Which of 11 crystals of two elements has a minimum direct gap of 9.183 eV, within 0.300 eV? The minimum direct gap is calculated with DD-RSH-CAM in VASP, one candidate at a time. All structures were relaxed with HSE06 before these calculations.

The table below gives the known mean atomic mass of each candidate.

```
candidate    structure  mean atomic mass (u)
SiGe       zinc blende                 50.36
BeO           P4_2/mnm                 12.51
HfSe2           Pca2_1                112.14
BaSe         CsCl type                108.15
ZnTe            P6_422                 96.49
BaO2            I4/mmm                 56.44
CdSe       zinc blende                 95.69
SnS2             Fd-3m                 60.94
HfO2            Pca2_1                 70.16
LiO           P4_2/mnm                 11.47
TiO2          I4_1/amd                 26.62
```

Earlier results for crystals of two elements show that a higher mean atomic mass mostly comes with a smaller minimum direct gap. This trend guides the choice of candidates.

The calculation for HfO2, chosen first, gives a minimum direct gap of 7.339 eV. With the result too low, the search turns to a lower mean atomic mass. SiGe, with 50.36 u, gives 2.401 eV. Against the rule of thumb, SiGe moved the result away from the target. The mean atomic mass is therefore not the only factor, and the search goes on. With the result too low, the search turns to a lower mean atomic mass. LiO, with 11.47 u, gives 9.135 eV. At 9.135 eV, the result for LiO meets the target. In total, three runs were made.